The band gap of films that contain tellurium: a search for a target value

We seek, among 16 films that contain tellurium, a crystal with a band gap of 0.73 eV. A deviation of 0.10 eV is accepted. Each candidate is calculated separately with r2SCAN, using the unnamed plane-wave code. For each candidate, the mean nearest-neighbour distance has already been calculated. We collect these values here.

| candidate | crystal structure | film | mean nearest-neighbour distance (Å) |
|---|---|---|---|
| TlAgTe(010) | Pnma | 9.7 Å | 2.8947 |
| Mg5Zn5Te6Se4(110) | – | 11 Å, Se at the surface | 2.5482 |
| MgTe(11-20) | NiAs type | 12.5 Å | 2.8654 |
| AlGaTeO6(100) | P-42_1m | 4.6 Å | 1.8000 |
| InTe(001) | – | 9 Å, In at the surface | 3.0908 |
| ZnTe(11-20) | P6_422 | 11.4 Å | 2.6202 |
| MgAg2GeTe4(100) | I-42m | 12.7 Å | 2.6474 |
| Zn4BeTe2Se3(100) | Imm2 | 8.1 Å | 2.4038 |
| ZnCd4Te4Se(100) | I-4m2 | 4.5 Å | 2.6587 |
| Hg5Te2S3(11-20) | R3m | 8.8 Å | 2.5373 |
| MgZnTe2(110) | I-42d | 6.7 Å | 2.6319 |
| Sc6TeO12(11-20) | R-3 | 9.2 Å | 1.9636 |
| ZnCdTe2(010) | Cm | 4.4 Å | 2.6230 |
| Hg2Pb3Te5(11-20) | – | 11 Å, Hg at the surface | 3.0209 |
| Ta4InTe4Se4(001) | F-43m | 11.2 Å | 2.6084 |
| Zn4CdTeSe4(010) | Imm2 | 8.2 Å | 2.4554 |

Earlier results suggest a rule that holds for films that contain tellurium. Where the mean nearest-neighbour distance is larger, the band gap is mostly smaller. We follow this rule in choosing candidates.

First, MgTe(11-20) is calculated. Its band gap is 2.13 eV.

The result lies above the target. We therefore turn to a crystal with a larger mean nearest-neighbour distance: InTe(001), at 3.0908 Å. Its value is 0.00 eV.

A straight line through the two latest results suggests a mean nearest-neighbour distance of about 3.0136 Å. Since Hg2Pb3Te5(11-20) lies nearest, at 3.0209 Å, it is calculated next. The value is 0.63 eV.

This crystal meets the requirement, and the search ends.